The question is which of 12 crystals of space group P3m1 that contain nitrogen has an effective electron mass of 0.460 mₑ, within 0.030 mₑ. We calculate the effective electron mass one candidate at a time, with PBEsol in SIESTA 5.4.2.

From earlier calculations we already know the minimum direct gap of every candidate. They are collected here.

```
candidate  minimum direct gap (eV)
YAlN2                          2.3
Al7GaN8                        3.6
Al7InN8                        1.5
ZnSiN2                         0.8
Al2GaN3                        3.1
Y2Sc3InN6                      1.1
YAl4GaN6                       2.6
GaB2PN2                        1.2
Al5In3N8                       0.5
ScAl7N8                        3.0
ScAl2N3                        3.0
AlGaInN3                       0.9
```

Earlier results for crystals of space group P3m1 that contain nitrogen show that those with a larger minimum direct gap mostly have a larger effective electron mass, and this guides the choice.

We start with ZnSiN2, which gives 0.249 mₑ. That is too low, so we turn to a crystal with a larger minimum direct gap: Al7InN8, whose minimum direct gap is 1.5 eV. It gives 0.532 mₑ. From a linear estimate based on the last two results, the target lies at a minimum direct gap of about 1.3 eV. The nearest remaining candidate, GaB2PN2 with 1.2 eV, gives 0.399 mₑ. Here the search comes to an end, and without a result. What the computations and the guiding rule tell us is that the minimum direct gap of the wanted crystal lies between 1.2 eV and 1.5 eV. None of the candidates still untried sits in that range. For reference, the closest we got was 0.399 mₑ, for GaB2PN2, across three runs in total.